Finding the biaxial strain in the (001) plane that gives Ni6SiGe (P4/mmm) a target mean nearest-neighbour distance

The study seeks the biaxial strain in the (001) plane at which Ni6SiGe (P4/mmm) has a mean nearest-neighbour distance of 2.4177 Å, within 0.0020 Å. We run PET-OMAD-S in UPET to find it. Runs are available at -2, -1, 0, +1 and +2 % and at no other setting.

The first run, at +1 %, gives 2.4516 Å. With the value too high, the study turns to the side that the physics favours, because stretching a crystal usually moves its atoms apart. It runs -1 % and obtains 2.4403 Å. The change points the right way but falls short. We go on to -2 % and obtain 2.4185 Å. The result lies within the tolerance, which ends the search after three runs.